### Screening of crystals of three elements for a target density

Which of 13 crystals of three elements has a density of 6.115 g/cm³, within 0.100 g/cm³, is determined by calculating the density for one candidate at a time with PBE+D3(BJ)+U in VASP 6.6.1.

For every candidate, the mean atomic mass is available in advance, as listed here.

| candidate | structure | mean atomic mass (u) |
|---|---|---|
| LiCdAs | half-Heusler | 64.8 |
| ZnSn3O4 | P4mm | 60.7 |
| ZnSiN2 | Pna2_1 | 30.4 |
| Mg4Se3S | P-43m | 45.8 |
| Hg4Se3S | P-43m | 133.9 |
| ZnCdSe2 | P3m1 | 83.9 |
| MgZnSe2 | P3m1 | 61.9 |
| CuSnO2 | P4mm | 53.6 |
| CdSnO2 | P4mm | 65.8 |
| HgZnTe2 | R3m | 130.3 |
| Cd4Se3S | P-43m | 89.8 |
| ZnHgSe2 | R3m | 106.0 |
| AlAuO2 | P6_3/mmc | 64.0 |

Among crystals of three elements, a higher mean atomic mass has mostly gone with a higher density in earlier results. The choice of candidate is guided by this. Calculation of the first candidate, ZnSiN2, yields 5.070 g/cm³. A higher mean atomic mass is sought because the last value is too low. The candidate CuSnO2 (53.6 u) is taken and gives 6.090 g/cm³. The target of 6.115 g/cm³ is met, so this is the crystal that was looked for.